Target for MoN (P6_3mc): a volume per atom of 9.641 Å³, within 0.030 Å³. I change the biaxial strain in the (0001) plane and calculate each setting with PBE in VASP. The settings open to me are -3.6, -2.4, -1.2 and 0 %, and nothing else.

The first run, at 0 %, gives 10.139 Å³. Result is too high. From physics, stretching a crystal usually gives it more volume. Next I ran -1.2 %, and it gave 9.969 Å³.

A straight line through the last two runs reaches the target at about -3.5 %. The nearest setting available is -3.6 %, which gives 9.637 Å³. That matches 9.641 Å³ within tolerance. Done.